## Looking through crystals that contain palladium for a given mean nearest-neighbour distance

This entry records a search among 9 crystals that contain palladium for a mean nearest-neighbour distance of 2.415 Å, within 0.020 Å. I run PBE in CP2K for one candidate at a time.

The mean atomic mass is already known for every candidate and is listed below.

```
candidate   structure  mean atomic mass (u)
Pd2Ir            Cmmm                   135
CoPd2Si6       I4/mmm                    49
PdSi             Pnma                    67
Pd3Ir      Cu3Au type                   128
NiPd3Si8         Pmmm                    50
Ni5PdSn2         Pmm2                    80
LiPd2BiO4      P4/nmm                    62
LiIn2Pd       Heusler                    86
PdPt3      Cu3Au type                   173
```

Earlier results for crystals that contain palladium show that those with a higher mean atomic mass mostly have a larger mean nearest-neighbour distance. I use this to guide the choice.

My first calculation is for Ni5PdSn2. The result is 2.595 Å. That is too high, so I take a crystal with a lower mean atomic mass: NiPd3Si8, with 50 u. It gives 2.429 Å. The result is close enough to 2.415 Å, which makes this the crystal I was after.